Calculations with HSE06 in VASP 6.6.1 are used to find the strain along [100] under uniaxial stress at which the volume per atom of B2SbAs (Cm) comes to 15.951 Å³, to within 0.020 Å³. Calculations are available only at 0, +1, +2 and +3 %.

The first run, at 0 %, gives 15.665 Å³.

The value obtained so far is too low. Since stretching a crystal usually gives it more volume, the next setting is +2 %, which gives 15.885 Å³.

A straight line through the last two runs reaches the target at about +2.6 %. The nearest available setting lies at +3 %, where the result is 15.996 Å³.

Although 15.951 Å³ lies between the results for +2 % and +3 %, which are adjacent among the available settings, both results lie outside the tolerance. The best available setting is therefore +3 %, with 15.996 Å³. Linear interpolation between the two gives approximately +2.6 % as the point where the target would be met.

For reference, all runs are collected in the table below in chronological order.

| strain (%) | volume per atom (Å³) |
|---|---|
| 0 | 15.665 |
| 2 | 15.885 |
| 3 | 15.996 |